### Finding the share of Mn replaced by Fe that gives LiMnAsO4 (Pnma) the wanted net spin moment per atom

At which share of Mn replaced by Fe does the net spin moment per atom of LiMnAsO4 (Pnma) reach 0.68 μB, within 0.01 μB? I answer this question with WC calculations in GPAW. The geometries were fixed in advance by a relaxation with PBE, and these calculations used them as they were. For this question, I am limited to 0, 25, 50, 75 and 100 %.

I begin at 0 %, which gives 0.71 μB. At the extreme setting I started from, the result was too high. With just one direction left open, 50 % is next, and it gives 0.64 μB.

From the last two runs, a straight line suggests about 21 %. I take 25 %, the nearest available setting, which gives 0.68 μB. This result lies within the tolerance of the target value, so no further run is needed.